Finding the pressure at which Al2SbP (P-4m2) reaches the wanted mean nearest-neighbour distance

Using SCAN in GPAW, we search for the pressure at which the mean nearest-neighbour distance of Al2SbP (P-4m2) equals 2.460 Å within 0.002 Å. Calculations can be run at 0, 1, 2 and 4 GPa and at no other settings.

The first result, at 0 GPa, is 2.472 Å.

The value so far is too high. Since pressure usually brings the atoms closer together, the next run used 1 GPa, which gave 2.461 Å. That lies within tolerance of the target of 2.460 Å. The search ends after two runs.